### Selecting from crystals of two elements by volume per atom

Which of the 11 crystals of two elements reaches a volume per atom of 22.5 Å³, within 0.4 Å³? To answer this, PBE calculations in VASP 6.6.1 are run for one candidate at a time.

For every candidate, the known mean atomic mass is given in the following table.

```
candidate,structure,mean atomic mass (u)
RuSb3,Cu3Au type,116.59
Zn3O,P6_3/mmc,53.03
CdTe6,I4/mmm,125.43
TlB,zinc blende,107.59
SnSe5,P-62m,85.59
Zn2Se,P6/mmm,69.91
AlO4,I4/m,18.20
BeSe4,P-3m1,64.98
Si3S,I4/mmm,29.08
Al7Cu,P-43m,31.55
PtF2,Pn-3m,77.69
```

For crystals of two elements, earlier results point to a link: a higher mean atomic mass usually comes with a larger volume per atom. The search uses this as a guide.

The first candidate is BeSe4, with a volume per atom of 19.2 Å³. Too low. Next comes PtF2, whose mean atomic mass is higher, at 77.69 u, and its result is 19.1 Å³. With PtF2, the result moves away from the target, so the mean atomic mass cannot be all that matters. The search proceeds. With the result too low, TlB is chosen for its higher mean atomic mass of 107.59 u. It yields 20.7 Å³. With the result too low, RuSb3 is chosen for its higher mean atomic mass of 116.59 u. It yields 22.7 Å³. With this result, the crystal sought has been found.